# Locating a crystal with a given Young's modulus among crystals of space group I4/mcm

Among 9 crystals of space group I4/mcm, the one with a Young's modulus of 209 GPa, within 5 GPa, is sought. The Young's modulus is calculated for one candidate at a time, with MACE-MPA-0 in MACE 0.3.16. For each candidate, mean nearest-neighbour distance has already been calculated. The results are given in the table.

| candidate | mean nearest-neighbour distance (Å) |
|---|---|
| Th2Cu | 3.0442 |
| Th2Pd | 3.0693 |
| Sr3TiO5 | 2.1652 |
| Ga2Ge | 2.7157 |
| InTlTe2 | 3.0630 |
| SrSbNO2 | 2.1759 |
| Th2AlH4 | 2.2351 |
| Ba5Si3 | 3.2100 |
| La3In4I | 3.0989 |

For crystals of space group I4/mcm, earlier results indicate that a larger mean nearest-neighbour distance mostly goes with a lower Young's modulus. The candidates are chosen with this in mind.

For Th2Pd, taken first, a Young's modulus of 70 GPa is found.

Too low a value is found. Next comes SrSbNO2, whose mean nearest-neighbour distance is smaller, at 2.1759 Å. The result is 210 GPa.

This crystal is accordingly the one looked for, and no further crystals are examined.